Among 12 crystals that contain nitrogen, we want one whose minimum direct gap comes to 1.35 eV, within 0.10 eV. The calculations use PBE+D3(BJ)-ATM in the unnamed plane-wave code, one candidate at a time.

The table below lists the mean nearest-neighbour distance for each candidate, taken from earlier calculations.

| candidate | mean nearest-neighbour distance (Å) |
|---|---|
| GaN (zinc blende) | 1.958 |
| Al2GaInN4 (P-6m2) | 1.998 |
| ScInN2 (P4/mmm) | 2.284 |
| Sc3GaN4 (P4/mmm) | 2.175 |
| GaN (P6_3/mmc) | 1.916 |
| Sc3InN4 (P-6m2) | 2.144 |
| AlN (P6_3/mmc) | 1.903 |
| AlN (wurtzite) | 1.891 |
| AlN (zinc blende) | 1.895 |
| Y2InN3 (P-3m1) | 2.395 |
| GaN (wurtzite) | 1.956 |
| BN (wurtzite) | 1.561 |

For crystals that contain nitrogen, a larger mean nearest-neighbour distance mostly goes with a smaller minimum direct gap, as earlier results show. That helps us decide which candidate to try.

1. For GaN (zinc blende), the first one we try, the minimum direct gap is 1.65 eV.
2. We are above the target, which points to a larger mean nearest-neighbour distance. The next candidate is Al2GaInN4, with a mean nearest-neighbour distance of 1.998 Å, and it gives 1.70 eV.
3. Here the rule of thumb fails, since Al2GaInN4 gives a value further from the target. The mean nearest-neighbour distance is not all that matters, so we keep searching. To bring the value down, we go to a crystal with a larger mean nearest-neighbour distance: Sc3InN4, at 2.144 Å. This gives 1.31 eV.

The result for Sc3InN4 is 1.31 eV, which meets the target. We can stop here, after three runs.